At what biaxial strain in the (10-10) plane does the Drude plasma energy of Be (hcp) come to 5.769 eV, within a tolerance of 0.008 eV? This is settled by calculations at the PBEsol level in Quantum ESPRESSO 7.5. Calculations are, however, available only at -1.5, -0.75, 0, +0.75 and +1.5 %, so the answer must be drawn from these settings alone.

The first run, at 0 %, gives 5.674 eV.

The value falls short of the target. Since one run alone does not reveal the direction of change, a further calculation is performed at -0.75 %, yielding 5.751 eV.

Since the previous step fell short, the setting is advanced to -1.5 %, where the result is 5.771 eV.

The result lies within the tolerance, so no further runs are needed.

Interpolation indicates that exactly 5.769 eV lies at about -1.425 %.

All the runs discussed in this section are collected below, in order of execution.

```
strain (%)  Drude plasma energy (eV)
0                              5.674
-0.75                          5.751
-1.5                           5.771
```